The task: find the share of F replaced by H at which the effective electron mass of Cs2LiGaF6 (P-3m1) comes to 1.192 mₑ, within 0.040 mₑ. The runs use PBEsol in the unnamed plane-wave code. For this search, the available settings are 16.7, 66.7, 83.3 and 100 %. Values in between cannot be calculated.

We start at 100 %. The result is 0.399 mₑ.

At the end of the range, the first run gave a value that is too low. That leaves settings on one side only. Next is 66.7 %, which gives 0.591 mₑ.

The change helped, but the target is not reached yet. Next is 16.7 %, further along. It gives 1.184 mₑ.

The result matches 1.192 mₑ within the tolerance. We stop here.